## Search among crystals of space group Cmmm for a specified formation energy

The aim is to find which of 10 crystals of space group Cmmm has a formation energy of -1.399 eV/atom, to within 0.100 eV/atom. The formation energy is calculated for one candidate at a time with PBEsol in Quantum ESPRESSO. Earlier calculations give the following values of mean nearest-neighbour distance for the candidates.

| candidate | mean nearest-neighbour distance (Å) |
|---|---|
| Zr3Nb2WN6 | 2.2133 |
| NbRuO4 | 1.9973 |
| VFeO4 | 1.8666 |
| YVAl6 | 2.7308 |
| BaSr2Ti3O9 | 2.1124 |
| W2MoO9 | 1.8971 |
| K3TaSb2O9 | 2.1514 |
| IrWO4 | 1.9676 |
| Zr3HfO8 | 2.0894 |
| Fe2CoPd | 2.5692 |

Previous results show a tendency, within crystals of space group Cmmm, for a larger mean nearest-neighbour distance to go with a higher formation energy. This informs the order in which candidates are examined.

The search starts with Zr3HfO8, which gives -3.521 eV/atom. With the value below the target, a candidate with a larger mean nearest-neighbour distance is needed, and Fe2CoPd (2.5692 Å) gives 0.054 eV/atom. This is too high, so a crystal with a smaller mean nearest-neighbour distance comes next: Zr3Nb2WN6, whose mean nearest-neighbour distance is 2.2133 Å. It gives -1.368 eV/atom. This meets the target of -1.399 eV/atom to within tolerance, and the search among the crystals ends.